## The volume per atom of RuS2 (Pa-3) as a function of pressure

I now ask what pressure brings the volume per atom of RuS2 (Pa-3) to 14.226 Å³, allowing a tolerance of 0.030 Å³. To find out, I carried out a series of PBEsol calculations in SIESTA 5.4.2. The available data are limited to the settings 0, 3, 6 and 9 GPa.

I started the search at 0 GPa, where the value comes out as 14.661 Å³. It is known that pressure lowers the volume per atom. With the current value too high, this points me towards 3 GPa, where the result is 14.437 Å³. From the last two runs, a linear estimate puts the target at roughly 5.8 GPa. At 6 GPa, the nearest available setting, the result is 14.232 Å³. The result falls within the tolerance, and three runs were enough to reach it.

Every run mentioned above is listed in the next table, in the sequence in which I carried them out.

```
pressure (GPa)  volume per atom (Å³)
0                             14.661
3                             14.437
6                             14.232
```